The biaxial strain in its plane at which the maximum zone-centre phonon frequency without LO shift of C (single layer) reaches 1632.36 cm⁻¹, within 10.00 cm⁻¹, is sought by calculations with PBE in ABINIT. Runs are restricted to -1.2, 0, +1.2 and +2.4 %.

A value of 1562.90 cm⁻¹ results from the initial run at 0 %. This is too low, and one run does not show which way to go, so a second run is made at +1.2 %. It gives 1493.63 cm⁻¹. From a straight line through the two most recent results, the target is expected near −1.2 %. At −1.2 %, the closest available setting, 1634.60 cm⁻¹ is obtained. The target of 1632.36 cm⁻¹ is thereby met within the tolerance. No further runs are needed.